Our target is a minimum direct gap of 1.93 eV, with a tolerance of 0.10 eV, somewhere among 13 crystals that contain zinc. We calculate the candidates one by one with r2SCAN in GPAW 26.7.0. Earlier calculations give the mean nearest-neighbour distance of each candidate, listed in the table below.

```
candidate          structure  mean nearest-neighbour distance (Å)
TiZnCu2Se4             I-42m                                2.420
ZnRh2O4               spinel                                2.009
ZnAg2SnS4              I-42m                                2.408
HgZnTe2                  R3m                                2.694
ZnCd2Te3                Imm2                                2.705
ZnPtO3                  Cmcm                                2.016
CsZnAs3O6                 R3                                1.901
MgZn3Se4               P-4m2                                2.469
ZnIn2Se4               I-42m                                2.504
MgZn2O3               P6_3mc                                1.970
ZnH2                  rutile                                1.819
Ba2ZnTeO6              Fm-3m                                2.142
KZnF3       cubic perovskite                                2.191
```

In earlier results for crystals that contain zinc, the minimum direct gap has mostly been smaller where the mean nearest-neighbour distance is larger, so the mean nearest-neighbour distance serves as a guide for picking candidates.

We start with Ba2ZnTeO6, which gives 1.60 eV.

Too low, so we choose a smaller mean nearest-neighbour distance. The next candidate is ZnRh2O4 (2.009 Å), which gives 1.33 eV.

Here the rule of thumb fails: the result for ZnRh2O4 lies further from the target. The mean nearest-neighbour distance is only part of the picture, and the search continues. Since the value is too low, we pick CsZnAs3O6, whose mean nearest-neighbour distance is smaller at 1.901 Å. The calculation gives 3.56 eV.

Fitting a straight line to the last two results places the target at a mean nearest-neighbour distance of about 1.980 Å. MgZn2O3, at 1.970 Å, is the closest of those left, and its result is 1.89 eV.

This is the crystal the search was looking for.